The question for Cs5Br4Cl (I4/m) is at which thickness of a film with (100) faces its minimum direct gap reaches 4.349 eV, within 0.020 eV. I am answering it with PBE calculations in SIESTA 5.4.2. The crystal structures used here had already been relaxed with PBEsol before I ran these calculations. I have set up calculations at 5.6, 11.3, 16.9 and 22.6 Å only. Settings between these values are not possible.

I started at 11.3 Å, which gives 4.492 eV. The result lies above the target. To find out which way to go, I added a run at 5.6 Å, with a result of 4.833 eV.

The last step went the wrong way, so I went to 16.9 Å on the other side. It gives 4.381 eV. The change was in the right direction but too small. At 22.6 Å, further along, the result is 4.340 eV. That is close enough to the target of 4.349 eV, and the search ends here.

For reference, here are the runs from this report in the order in which I carried them out.

```
thickness (Å)  minimum direct gap (eV)
11.3                             4.492
5.6                              4.833
16.9                             4.381
22.6                             4.340
```